## Which thickness of a film with (100) faces gives Li2ScInO4 (I-4m2) the minimum direct gap I wanted

Here the goal is a minimum direct gap of 3.24 eV for Li2ScInO4 (I-4m2), to within 0.01 eV, by adjusting the thickness of a film with (100) faces. I did the calculations with r2SCAN in the unnamed code. Runs are only possible at 4.2, 6.4, 8.5 and 10.6 Å, so I'll stick to those.

My first run was at 6.4 Å, which gives 3.50 eV. That is too high, and one run doesn't tell me which way to go, so I made a second run at 10.6 Å. It gives 3.52 eV. That moves the value the wrong way, so I went to 4.2 Å instead. The result is 3.24 eV. That meets the target within the tolerance, after three runs.